**Finding the biaxial strain in the (0001) plane that gives TiMnO3 (R3c) a chosen minimum direct gap**

I tried to determine the biaxial strain in the (0001) plane at which TiMnO3 (R3c) reaches a minimum direct gap of 1.680 eV, allowing a deviation of 0.020 eV. All runs were done with r2SCAN in VASP 6.6.1. Runs were possible only at -3, -1.5, 0, +1.5 and +3 %, so I had to choose from these values.

The first calculation was at +1.5 %, and the result was 1.757 eV. With the value too high and only one point so far, I needed a second run to see the trend. At -1.5 % I got 1.554 eV. The straight line through the two most recent points meets the target at about +0.4 %, so I chose 0 % as the nearest possible setting. This gave 1.670 eV. The run at 0 % gave 1.670 eV, which is close enough to 1.680 eV. In total I needed three runs.